Problem: which of 11 crystals of four elements has a minimum direct gap of 1.85 eV, within 0.20 eV? The minimum direct gap is calculated for one candidate at a time with r2SCAN in the unnamed plane-wave code. Earlier calculations give the following values of mean nearest-neighbour distance for the candidates.

```
candidate              mean nearest-neighbour distance (Å)
TaNbIn2O8 (P2)                                        1.96
ScPb2SbO6 (Amm2)                                      2.08
Rb2IBrO6 (R3m)                                        2.01
NaLiTa2O6 (R32)                                       2.02
LaYSi2O7 (C2)                                         1.75
Sc4InBAs6 (P3m1)                                      2.52
Al2GaB3As6 (P3m1)                                     2.20
ZnSnSbAs (R3m)                                        2.60
Al4As2PN (Cm)                                         2.16
LaLuAl2O6 (P4/mmm)                                    2.01
GaCuTeSe (I2_12_12_1)                                 2.48
```

Here we rely on earlier results for crystals of four elements, in which a larger mean nearest-neighbour distance mostly goes together with a smaller minimum direct gap.

To start, we take LaLuAl2O6, which gives 3.98 eV. To bring the result down, the search picks a crystal with a larger mean nearest-neighbour distance: Al2GaB3As6 (2.20 Å). It gives 0.43 eV. As the value falls short of the target, the next candidate should have a smaller mean nearest-neighbour distance. This is NaLiTa2O6, at 2.02 Å, which gives 3.59 eV. To bring the value down, Al4As2PN is calculated (mean nearest-neighbour distance 2.16 Å, larger): 0.50 eV. By a straight line through the two latest results, the target lies near a mean nearest-neighbour distance of 2.10 Å. Trying ScPb2SbO6 (2.08 Å) gives 1.74 eV. That result matches the target of 1.85 eV, and the search stops after five runs.